Using the unnamed code and r2SCAN, we look for the share of P replaced by Ge at which the calculated density of states near the Fermi level of PtSn3P2 (P1) equals 0.212 states/eV per atom, allowing a deviation of 0.007 states/eV per atom. Only 0, 8.33, 12.5 and 25 % are available as settings for the runs, and any answer must be chosen from among them.

At 25 %, where we start, the calculation gives 0.270 states/eV per atom. Since the first run already sat at an end of the range and came out too high, the search can only move the other way. 8.33 % gives 0.179 states/eV per atom.

The linear estimate based on the last two runs is about 14.4 %. Since 12.5 % is the nearest setting we have, we run there and find 0.209 states/eV per atom. The result is within the accepted tolerance, so we can stop.